## Screening crystals that contain indium for a chosen mean nearest-neighbour distance

Among 13 crystals that contain indium, I looked for one with a mean nearest-neighbour distance of 2.5924 Å (within 0.0400 Å), calculating the candidates one after another with PBE in VASP. Each candidate comes with a known mean atomic mass, listed here.

| candidate | structure | mean atomic mass (u) |
|---|---|---|
| GaInCuO4 | R3m | 44.58 |
| Sc6InN7 | R-3m | 34.47 |
| InCuAuSn | P3m1 | 123.51 |
| Al3InO6 | R-3 | 29.18 |
| Sc3Al2InN6 | P3m1 | 32.31 |
| In3NiCu | P3m1 | 93.34 |
| Al2In6SbAs7 | Amm2 | 86.82 |
| AlGa3In3P7 | R3m | 56.96 |
| NbInAg2O5 | P4mm | 55.94 |
| Cs2InAuI6 | Pmn2_1 | 133.90 |
| InS | rock salt | 73.44 |
| AlIn3Sb3P | Pmm2 | 95.96 |
| Mg10AlIn3 | Cm | 43.89 |

The choice of candidates is guided by earlier results for crystals that contain indium, in which a higher mean atomic mass has mostly gone together with a larger mean nearest-neighbour distance. First up is Sc3Al2InN6, with a result of 2.0081 Å. As the result lies below the target, the search continues with Al2In6SbAs7, where the mean atomic mass is higher at 86.82 u, and obtains 2.5943 Å. Since this meets the target value 2.5924 Å, the search is finished.